Problem: find one of 13 crystals that contain magnesium with a volume per atom of 26.771 Å³, allowing 0.800 Å³. Calculations use PBEsol in VASP, one candidate at a time.

The candidates and their known mean atomic masses:

| candidate | structure | mean atomic mass (u) |
|---|---|---|
| Y3Mg | Fm-3m | 72.76 |
| Mg3SiO | Pm-3m | 23.40 |
| MgSiSb2 | I-42d | 73.98 |
| MgO | WC type | 20.15 |
| Lu2MgH6 | P-3m1 | 42.25 |
| SrMg3 | P-6m2 | 40.13 |
| LaMg2 | cubic Laves | 62.51 |
| K8MgZn7F24 | P-1 | 31.27 |
| MgSe | P3m1 | 51.64 |
| Mg2NCl | P-3m1 | 24.52 |
| KMgF3 | P4/mmm | 24.08 |
| CsMg3 | Pmm2 | 51.46 |
| KMgF3 | cubic perovskite | 24.08 |

Earlier results for crystals that contain magnesium show that those with a higher mean atomic mass mostly have a larger volume per atom. This guides the choice of the next candidate. For KMgF3 (P4/mmm), the first candidate, the calculation gives 12.665 Å³. The result falls short of the target. We therefore choose MgSe, whose mean atomic mass is higher (51.64 u), and obtain 26.157 Å³. The condition is satisfied, and the search is complete after two runs.